# Log: minimum direct gap of Rb2CaHfSe4 (C2/m) as a function of strain along [100] under uniaxial stress

I am searching for the strain along [100] under uniaxial stress that brings the minimum direct gap of Rb2CaHfSe4 (C2/m) to 0.964 eV, within 0.007 eV. Each run is a PBEsol calculation in CP2K 2026.2. My runs have to be done at one of 0, +1.2, +2.4 and +3.6 %.

At 0 % the result is 0.978 eV. My starting point was already at the end of the range, and the result there was too high. That leaves only one direction to go, so the next run was +1.2 %, which gave 0.942 eV. I have to stop without a match. The target of 0.964 eV falls between the results for 0 % and +1.2 %, and no setting lies between those two. Neither result is close enough. 0 % comes nearest, at 0.978 eV. Interpolating linearly, the target would be reached at about +0.5 %.